At which pressure does the Fermi velocity of W (bcc) come to 8.15 ×10⁵ m/s, within 0.02 ×10⁵ m/s? Calculations with PBE+rVV10L in VASP answer this. The available settings are limited to 0, 4, 8, 12 and 16 GPa, and no runs are possible between or beyond them.

At 0 GPa, the first calculation gives 8.05 ×10⁵ m/s. The starting setting sat at the edge of what is available, and the value it produced is too low. That leaves only settings on one side. Running 8 GPa next gives 8.24 ×10⁵ m/s. A straight line through the last two runs reaches the target at about 4.2 GPa. The nearest available setting is 4 GPa, which gives 8.15 ×10⁵ m/s. The run at 4 GPa, with 8.15 ×10⁵ m/s, meets the target of 8.15 ×10⁵ m/s. This took three runs in total.